# Matching a chosen volume per atom within crystals of space group P-3m1 that contain phosphorus

Aim: among 14 crystals of space group P-3m1 that contain phosphorus, find one with a volume per atom of 21.24 Å³, within 0.30 Å³. Candidates are calculated one by one with PET-OMAD-S in UPET. The candidates, with their known mean atomic mass:

```
candidate	mean atomic mass (u)
Ga3AsP2	58
SrCd2P2	75
SrZn2P2	56
In6Sb5P	111
Mg3P2	27
BaMg2P2	50
BaCd2P2	85
SrCaCu2P2	53
MgBe2P2	21
AlIn2P3	58
SnP	75
SrMgCu2P2	50
GaIn2P3	65
In3AsP2	80
```

In earlier results for crystals of space group P-3m1 that contain phosphorus, the volume per atom was mostly larger where the mean atomic mass was higher. This rule, limited to crystals of space group P-3m1 that contain phosphorus, informs the selection.

The first candidate is SrZn2P2, with a volume per atom of 19.88 Å³. Below the target, so the search moves to a higher mean atomic mass. GaIn2P3, with 65 u, gives 19.02 Å³. For GaIn2P3, the result moved away from the target rather than towards it. Mean atomic mass is therefore not the whole story. The search continues. Since the value is too low, In3AsP2 is chosen for its higher mean atomic mass of 80 u. Its result is 21.08 Å³. This crystal is the one sought. The search is complete after three runs.